Sought: the strain along [11-20] under uniaxial stress that gives ZrTiS4 (P3m1) a uniaxial stress of -1.99 GPa, within 0.20 GPa. All runs were made with PET-MAD-S 1.6+D3(BJ) in UPET. No settings other than -1.5, -0.75, +0.75 and +1.5 % were considered in the calculations.

First, a run at -0.75 % is performed, giving -0.96 GPa. The next run used -1.5 %, which gave -1.97 GPa. This setting was chosen on the side indicated by physics, since more stretching needs more tensile stress and the preceding value was too high. This value lies within the tolerance, so the search was concluded after two runs.